**Searching crystals that contain germanium for a given effective electron mass**

Which of 14 crystals that contain germanium has an effective electron mass of 0.455 mₑ? A deviation of up to 0.010 mₑ is accepted. The effective electron mass is computed with r2SCAN+D3(BJ) in VASP, for one crystal after another.

Earlier calculations provide the starting data. The table lists the minimum direct gap for each candidate.

\begin{tabular}{lrr}
\hline
candidate & structure & minimum direct gap (eV) \\
\hline
GeSnSe2S2 & P3m1 & 0.95 \\
Al2Ge4O11 & P-1 & 2.89 \\
GeS2 & P4\_2/nmc & 1.79 \\
CsKGe2Br6 & Pm & 3.51 \\
GeSe2 & Ibam & 1.33 \\
Ge3Bi2O9 & P6\_3/m & 3.60 \\
GeO2 & rutile & 2.36 \\
MgGeO3 & P4mm & 3.33 \\
In2Ge4O11 & P-1 & 1.62 \\
GeAs & C2/m & 0.59 \\
ZnGe2H6 & P2\_1/c & 3.17 \\
LiGeBO4 & I-4 & 5.67 \\
GeSnSe2S2 & C2/m & 0.77 \\
TiGeTe6 & C2/m & 0.50 \\
\hline
\end{tabular}

Earlier results for crystals that contain germanium show that those with a larger minimum direct gap mostly have a larger effective electron mass. This guides the choice of candidates.

The first calculation is for In2Ge4O11. The effective electron mass is 0.327 mₑ.

This result is too low. The next candidate therefore has a larger minimum direct gap. It is Al2Ge4O11, with a minimum direct gap of 2.89 eV. Its result is 0.436 mₑ.

The linear estimate through the last two points is a minimum direct gap of about 3.11 eV. No remaining candidate matches it exactly. ZnGe2H6 is nearest, at 3.17 eV, and gives 0.446 mₑ.

The target of 0.455 mₑ is met by this crystal. The search stops after three runs.